**Finding the right Debye temperature among crystals of space group P3m1**

Among 13 crystals of space group P3m1, is there one whose Debye temperature comes to 633 K, within 30 K? The Debye temperature of each candidate is worked out in turn, using PET-OMAD-S in UPET 0.3.1.

Previous calculations supply the volume per atom of all the candidates, gathered in the table below.

| candidate | volume per atom (Å³) |
|---|---|
| InAg2Au | 18.145 |
| CuAgPdBi | 18.398 |
| Ga2BP3 | 17.075 |
| GaBN2 | 8.585 |
| Hf2TiNb3N6 | 10.598 |
| Ag2ICl | 29.513 |
| Zr2MoC2N | 11.541 |
| Cd2SeS | 26.403 |
| Al3In3P2N4 | 16.041 |
| MgHg3Te2S2 | 29.029 |
| Ga2SbAs | 25.562 |
| Al4Sb3As | 27.500 |
| Al5BPN5 | 10.770 |

The choice is guided by what earlier results show for crystals of space group P3m1: those with a larger volume per atom mostly have a lower Debye temperature.

First up is Ag2ICl: its Debye temperature comes out at 94 K. Too low, so we turn to a smaller volume per atom, choosing Al3In3P2N4 (16.041 Å³), which gives 400 K. That is too low, so the next candidate should have a smaller volume per atom: GaBN2, with 8.585 Å³. It gives 800 K. A linear estimate from the two latest results places the target at about 11.698 Å³ in volume per atom. Zr2MoC2N, at 11.541 Å³, is the closest remaining candidate, giving 645 K. With that result, the search has found its crystal, after four runs.